Target: a volume per atom of 13.61 Å³, within 0.60 Å³, among 9 crystals of four elements. Each candidate is calculated separately with PET-OMat-S+D3(BJ) in UPET.

Each candidate's mean atomic mass is already available. The list:

| candidate | structure | mean atomic mass (u) |
|---|---|---|
| Mg3Zn3TeSe5 | P31m | 65.96 |
| Ca6As2Br3Cl3 | Pmmm | 52.60 |
| AlGa2In2P5 | I-4m2 | 55.09 |
| AlIn3As2P2 | Amm2 | 72.90 |
| Cs2LiBiCl6 | Fm-3m | 69.44 |
| Rb2Au2ICl5 | P1 | 86.90 |
| W2MoTe3Se3 | Cm | 120.37 |
| Sr2ZnWO6 | Fm-3m | 52.05 |
| GaInSbP | Cm | 84.32 |

Past results on crystals of four elements point one way. A higher mean atomic mass usually comes with a larger volume per atom, and that helps decide what to try. The first run is for Cs2LiBiCl6: 29.46 Å³. Too high. Going to a lower mean atomic mass, I picked Sr2ZnWO6 (52.05 u), which gives 12.86 Å³. The last two results, joined by a straight line, point to a mean atomic mass of about 52.84 u. Among the candidates left, Ca6As2Br3Cl3 is nearest, with 52.60 u, and gives 27.81 Å³. Nothing found after three runs. The goal was 13.61 Å³, and the results point to a mean atomic mass somewhere between 52.05 u and 52.60 u. No candidate left to try sits in that range. The nearest value came from Sr2ZnWO6, with 12.86 Å³.